Candidates among crystals that contain tellurium for a required effective hole mass

Which of 13 crystals that contain tellurium has an effective hole mass of 0.133 mₑ, within 0.020 mₑ? The effective hole mass is calculated with PBEsol in VASP, one candidate at a time. In the following table, the minimum direct gap known from earlier calculations is shown for each candidate.

```
candidate              minimum direct gap (eV)
Be4CdTe5 (I-4m2)                         1.632
CdTe2 (Pa-3)                             0.471
TiFeTe (half-Heusler)                    1.504
LiAgB2Te4 (I-4)                          1.341
Cd4Te3Se (P3m1)                          0.322
ZnAg2SiTe4 (I-4)                         0.590
NaScTe2 (I4/mcm)                         0.775
CdSnTeS (P3m1)                           0.841
BeCd4Te5 (R3m)                           0.879
KNaLi2Te2 (Pmma)                         1.998
NaAl2AgTe4 (I-4)                         1.441
MgHgTeSe (Pmm2)                          0.417
Mg2CdHgTe4 (Cm)                          0.952
```

Among crystals that contain tellurium, those with a larger minimum direct gap have mostly been found to have a larger effective hole mass as well. The choice is guided accordingly. The search is begun with Be4CdTe5, for which 0.312 mₑ is obtained. The value exceeds the target. Next, LiAgB2Te4 is chosen for its smaller minimum direct gap (1.341 eV), and 0.311 mₑ is obtained. As the value lies above the target, Mg2CdHgTe4 is selected, having a smaller minimum direct gap of 0.952 eV. It gives 0.239 mₑ. A straight line through the last two results puts the target at a minimum direct gap of about 0.379 eV. Of the candidates left, MgHgTeSe comes nearest, at 0.417 eV. It gives 0.141 mₑ. This crystal is accordingly taken as the one that was looked for, and no further crystals are examined.